The aim is to find the pressure at which BN (wurtzite) has a volume per atom of 5.74 Å³, to within 0.02 Å³. Each run uses PBE in the unnamed plane-wave code. Runs can be performed at -2, -1, 0, 0.9, 2.1, 4.5, 9, 15, 22.5 and 30 GPa and at no other settings.

The search begins at 30 GPa, which gives 5.56 Å³. The current result is too low, and pressure lowers the volume per atom. This points to 22.5 GPa as the next setting. The run there gives 5.65 Å³. By a linear estimate from the two most recent runs, the target lies at about 15.00 GPa. At 15 GPa, the nearest available setting, the result is 5.75 Å³. With the target at 5.74 Å³, the result falls within the tolerance. The search therefore stops.

The runs described above are listed below in the order in which they were made.

```
pressure (GPa)  volume per atom (Å³)
30                              5.56
22.5                            5.65
15                              5.75
```